Task: among 12 films with (010) faces that contain tin, find one whose work function is 3.9 eV, within 0.1 eV. Candidates are computed one after another. We use PBEsol in VASP.

Earlier calculations give the mean nearest-neighbour distance of each candidate. The table lists these values.

```
candidate        crystal structure                     film  mean nearest-neighbour distance (Å)
AuPdSn8(010)                     –  12 Å, Sn at the surface                                 2.77
CuAuSn2(010)                  Imm2                   15.8 Å                                 2.63
Y2AlSi2Sn(010)                C2/m                    4.2 Å                                 2.67
Hf2SiSn(010)                P2_1/m                    7.8 Å                                 2.64
AlInAg4Sn2(010)                  –  10 Å, Al at the surface                                 2.77
Ag2Pd3Sn(010)                 C2/m                    8.3 Å                                 2.72
In3AuSn(010)                    Cm                    7.0 Å                                 2.92
Si2GeSnC2(010)                  Cm                    5.2 Å                                 1.98
AuPdSn4Sb4(010)                  –  12 Å, Sb at the surface                                 2.78
In5Sn(010)                    C2/m                    5.1 Å                                 3.02
Pt4Si2GeSn(010)                  –  12 Å, Sn at the surface                                 2.43
CaSn(010)                     Cmcm                   22.9 Å                                 3.07
```

Among films with (010) faces that contain tin, a larger mean nearest-neighbour distance mostly goes with a smaller work function. Earlier results show this. We use it to pick the next candidate.

The first calculation is for Pt4Si2GeSn(010). It yields 4.5 eV.

This is too high. So a crystal with a larger mean nearest-neighbour distance comes next. That is Y2AlSi2Sn(010), with a mean nearest-neighbour distance of 2.67 Å. It gives 3.3 eV.

A straight line through the last two results puts the target at a mean nearest-neighbour distance of about 2.55 Å. Among those left, CuAuSn2(010) comes nearest, at 2.63 Å. It gives 4.5 eV.

The result lies above the target. So we move to a larger mean nearest-neighbour distance. Hf2SiSn(010), with 2.64 Å, gives 3.9 eV.

This crystal is the one we were looking for. The search ends.